# Pressure and the lattice parameter a of ThLi2N2 (P-3)

For ThLi2N2 (P-3), the question is which pressure gives a lattice parameter a of 6.275 Å within 0.006 Å. Each run is an r2SCAN+rVV10 calculation in the unnamed code. The answer is limited to the computed settings, which are 0, 3, 6 and 9 GPa.

First run: 0 GPa, giving 6.393 Å. The current result is too high, and pressure usually shortens the lattice parameters. The search therefore moves to 3 GPa. This gives 6.349 Å. Drawing a straight line through the last two runs puts the target near 8.0 GPa. The closest available setting is 9 GPa, which gives 6.272 Å. The result lies within the tolerance, and the search stops here.